# Tuning the shortest interatomic distance of GaP (zinc blende) by uniaxial strain along z

For GaP (zinc blende), the uniaxial strain along z is varied until the shortest interatomic distance comes to 2.315 Å within 0.002 Å. Method: LDA, program: the unnamed code. Runs are possible only at the following settings: -3, -2.5, -1, -0.5, 0, +1, +1.5, +2, +2.5 and +3 %.

At +3 %, 2.358 Å is obtained. Result so far: too high. It is known that stretching a crystal usually moves its atoms apart. Accordingly, +1.5 % was run next and gave 2.346 Å.

By a straight line through the two latest results, the target lies at about -2.38 %. The run at -2.5 %, nearest to it, gives 2.315 Å. The value is within the tolerance, and the search was stopped here, after three runs.

The runs described above are tabulated below in order of execution.

```
strain (%)  shortest distance (Å)
3                           2.358
1.5                         2.346
-2.5                        2.315
```